Adjusting pressure to reach a specified band gap in LaLuAl2O6 (P-3m1)

Which pressure gives LaLuAl2O6 (P-3m1) a band gap of 3.485 eV, to within 0.020 eV? This is determined by calculations with rev-vdW-DF2 in CP2K. Geometries were taken from a prior relaxation with r2SCAN. Runs are possible at 0, 3, 6, 9 and 12 GPa only.

The search begins at 0 GPa, which gives 3.314 eV. The value from the first run, taken at a range limit, is under the target. The search continues on the one open side with 3 GPa, which gives 3.399 eV. The last two results, joined by a straight line, reach the target at about 6.0 GPa. At 6 GPa, the nearest available setting, the result is 3.482 eV. This matches the target within tolerance. Three runs in total.